To find the biaxial strain in the (0001) plane at which Ti2AlC (P6_3/mmc) had a volume per atom of 13.80 Å³, within 0.03 Å³, a series of CHGNet 0.3.0 calculations was run in the chgnet package. Runs were possible at -2, -1, 0, +1 and +2 % and at no intermediate or further settings.

At 0 %, the first run gave 13.95 Å³. The value so far was too high. Since stretching a crystal usually gives it more volume, the next run used -2 %, which gave 13.64 Å³.

Drawing a straight line through the last two results placed the target near -1.0 %. The closest setting available was -1 %, and it gave 13.79 Å³. The result lay within the tolerance of the target, so the search for 13.80 Å³ was complete after three runs.